# WMo3 (Cmmm): share of Mo replaced by Ta required for a specified lattice parameter a

For WMo3 (Cmmm), the share of Mo replaced by Ta is varied until the lattice parameter a reaches 3.1570 Å within 0.0008 Å. All runs use EAM in LAMMPS. Runs are available only at the following settings: 0, 3.7, 8.33 and 16.67 %.

At 3.7 %, the first run yields 3.1601 Å.

The value is above the target, and the direction is not yet known. A second run is made at 0 %, giving 3.1567 Å. At 0 % the value is 3.1567 Å, which meets the target. The search ends after two runs.